Searching crystals that contain lanthanum for a target band gap

In this example we had 11 crystals that contain lanthanum and wanted to find one with a band gap of 2.108 eV, within 0.090 eV. We calculated the band gap with PBEsol in VASP 6.6.1, one candidate at a time.

The following table shows the formation energy for each candidate, taken from earlier calculations.

\begin{tabular}{lrr}
\hline
candidate & structure & formation energy (eV/atom) \\
\hline
La2TiNiO6 & P4/mmm & -2.90 \\
LaCeH4 & R-3m & -0.59 \\
LaMgScO4 & P4/nmm & -3.11 \\
Ba3La2S6 & I4/mmm & -1.96 \\
LaBi3O8 & Cm & -1.54 \\
La2ZrPbO6 & R-3 & -2.98 \\
LaY2Al3O9 & Cm & -3.19 \\
La2Y2N3F3 & Pm & -2.58 \\
SrLa2SnO6 & P2\_1/c & -2.80 \\
LaAs3O8 & Cm & -1.65 \\
La2Al3In & Pmm2 & -0.48 \\
\hline
\end{tabular}

Among crystals that contain lanthanum, a higher formation energy had mostly gone together with a smaller band gap in earlier results. This pattern helped us decide which candidate to try.

The first candidate was LaBi3O8, and its band gap came out as 0.789 eV.

We were below the target. Following the rule of thumb, we tried La2TiNiO6, whose formation energy of -2.90 eV/atom is lower. The result was 0.000 eV.

The calculation for La2TiNiO6 moved away from the target. This went against the rule of thumb, so the formation energy did not tell the whole story. The search continued. Since the value was too low, the next candidate needed a lower formation energy. We took LaMgScO4 (-3.11 eV/atom), which gave 2.129 eV.

This was the crystal we had been looking for, so the search stopped here.